The target is a volume per atom of 11.30 Å³ for Co4NiRh (P3m1), within 0.02 Å³. The corresponding pressure is located by a sequence of PET-OMat-S calculations in UPET. The set of settings at which runs are possible is limited to 0, 2, 4 and 6 GPa.

The search begins at 0 GPa, where the value is 11.56 Å³. The current value is too high. It is known that pressure lowers the volume per atom. The search therefore moves to 4 GPa, which yields 11.29 Å³. The target, 11.30 Å³, is thus reached within the tolerance after two runs. Interpolation between the runs places the setting for exactly 11.30 Å³ at about 3.85 GPa.